### Matching a wanted effective electron mass among crystals of space group Fmm2

The goal is a crystal with an effective electron mass of 1.09 mₑ, within 0.04 mₑ, from a pool of 9 crystals of space group Fmm2. Calculations with PBEsol, run in the unnamed plane-wave code, check the candidates one by one. The following table lists the minimum direct gap of the candidates, known from earlier calculations.

```json
[
  {"candidate": "Zr2HfSnSe2O6", "minimum direct gap (eV)": 1.586},
  {"candidate": "MgAg2GeSe2S2", "minimum direct gap (eV)": 0.325},
  {"candidate": "Cs2PtH3F3", "minimum direct gap (eV)": 2.841},
  {"candidate": "Sc2Ag2TeSe3", "minimum direct gap (eV)": 1.248},
  {"candidate": "AlGaIn2As2P2", "minimum direct gap (eV)": 0.679},
  {"candidate": "La3Lu3Ga2O10", "minimum direct gap (eV)": 0.827},
  {"candidate": "MgCu2SiSe2S2", "minimum direct gap (eV)": 1.205},
  {"candidate": "Sc7AlN8", "minimum direct gap (eV)": 1.309},
  {"candidate": "CdCu2SiSe2S2", "minimum direct gap (eV)": 0.731}
]
```

Within crystals of space group Fmm2, earlier results link a larger minimum direct gap to a larger effective electron mass in most cases. That link steers the choice.

1. First up is CdCu2SiSe2S2, which gives 0.13 mₑ.
2. That is too low, so the next candidate should have a larger minimum direct gap: Zr2HfSnSe2O6, at 1.586 eV. It gives 0.38 mₑ.
3. The value is below the target, so the next choice is Cs2PtH3F3, with a larger minimum direct gap of 2.841 eV, and it gives 1.60 mₑ.

After three runs, the search stops here. The pattern in the data, together with the rule behind the search, places the wanted minimum direct gap somewhere between 1.586 eV and 2.841 eV. None of the remaining candidates lies in that interval, and the best result so far is 1.60 mₑ, for Cs2PtH3F3.